# Crystals that contain tantalum: locating a crystal with a prescribed shear modulus

To identify a crystal with a shear modulus of 117 GPa (tolerance 7 GPa) among 11 crystals that contain tantalum, PET-OMat-S calculations were run in UPET 0.3.1 for one candidate at a time.

Values of the formation energy from earlier calculations are given for all candidates in the table that follows.

| candidate | formation energy (eV/atom) |
|---|---|
| Ta3Nb3W2 (Pmmm) | -0.006 |
| Ti2Ta2CN (Cmm2) | -0.876 |
| TiTaC (P3m1) | -0.637 |
| Ta2NbVSe8 (P-1) | -0.622 |
| HfTa3Si4 (Pm) | -0.533 |
| TiTa2NbN4 (Pmm2) | -1.299 |
| TaWSi2Ge2 (C2) | -0.159 |
| TaNbC (P2_1/m) | -0.571 |
| Zr2TaSiC2 (P3m1) | -0.789 |
| Ta2VN3 (Pmn2_1) | -1.191 |
| ScTaPd6 (P4/mmm) | -0.683 |

Among crystals that contain tantalum, earlier results showed that the shear modulus was mostly lower where the formation energy was higher, and candidates were chosen accordingly. The initial candidate, HfTa3Si4, gave a shear modulus of 93 GPa. The result was too low, so a crystal with a lower formation energy was chosen next: ScTaPd6, with a formation energy of -0.683 eV/atom. It gave 83 GPa. The result of ScTaPd6 did not follow the expected trend and moved away from the target. This indicated that the formation energy did not account for everything, and the search proceeded. Since the value fell short of the target, the next candidate had a lower formation energy. This was Ti2Ta2CN (-0.876 eV/atom), which gave 120 GPa. The crystal Ti2Ta2CN met the target with 120 GPa, after three runs.